Which of 13 crystals that contain oxygen has a longitudinal speed of sound of 7.030 km/s, within 0.200 km/s? We calculate the longitudinal speed of sound for one candidate at a time, with MACE-MPA-0 in MACE.

The table gives the known mean atomic mass of each candidate.

```
candidate            structure  mean atomic mass (u)
Al4B2O                      Cm                  20.8
LaYSc2O6                 P-3m1                  41.4
Ba3AlO5                 I4/mcm                  57.7
LiAg7O4                   R-3m                  68.8
Li2Ta2CdO7              I4/mmm                  50.0
Hf2ZnHgO6                  R-3                  71.9
SnPbBi2Cl2O4              Amm2                  87.9
ScGaCu2O4                P-31m                  38.2
K2TaAsO6                 Fm-3m                  43.0
AlInO3        cubic perovskite                  38.0
Sr3SO2                   P-3m1                  54.5
LuTaO4                   I-4m2                  70.0
ZrHfSiGeO8                  Pm                  41.5
```

For crystals that contain oxygen, earlier results link the two properties: when the mean atomic mass is higher, the longitudinal speed of sound is mostly lower. We choose candidates with this in mind. Candidate one is Hf2ZnHgO6. The calculation gives 5.434 km/s. We need a higher value, so we move to a lower mean atomic mass. Li2Ta2CdO7 has 50.0 u and gives 5.494 km/s. This is too low. So we pick a crystal with a lower mean atomic mass: Al4B2O, with 20.8 u. It gives 7.023 km/s. This is within the tolerance of the target, and the search stops after three runs.